Which of the crystals that contain lanthanum has the desired band gap

The target is a band gap of 1.6 eV, with a tolerance of 0.1 eV, and the candidates are 9 crystals that contain lanthanum. Their band gap is calculated one by one with PBEsol in VASP 6.6.1. For each candidate, the volume per atom is already known from earlier calculations. These values are listed below.

\begin{tabular}{lr}
\hline
candidate & volume per atom (Å³) \\
\hline
LaTaPb2O6 (Fm-3m) & 15.8 \\
LaScAl2O6 (I-42m) & 10.1 \\
LaAlS3 (I-4m2) & 25.4 \\
La3Si2F (P-4m2) & 26.4 \\
LaHf2TaO8 (I-4) & 12.1 \\
LaY3Si6N8O6 (Cm) & 12.0 \\
ThLaPt4Si4 (Cmmm) & 17.7 \\
LaMg2Al3 (P6/mmm) & 21.5 \\
La4Se3S (Pm-3m) & 26.6 \\
\hline
\end{tabular}

Earlier results for crystals that contain lanthanum indicate that a larger volume per atom mostly goes together with a smaller band gap. The choice of candidates was based on this.

1. Starting with La4Se3S, the calculated band gap is 0.0 eV.
2. The value falls short of the target, and the search therefore moves to a smaller volume per atom. For LaMg2Al3, with a volume per atom of 21.5 Å³, the result is 0.0 eV.
3. With the result too low, LaTaPb2O6 is chosen next for its smaller volume per atom of 15.8 Å³. It gives 1.6 eV.

With this result the search is complete: this crystal is the one that was looked for, and it took three runs to find it.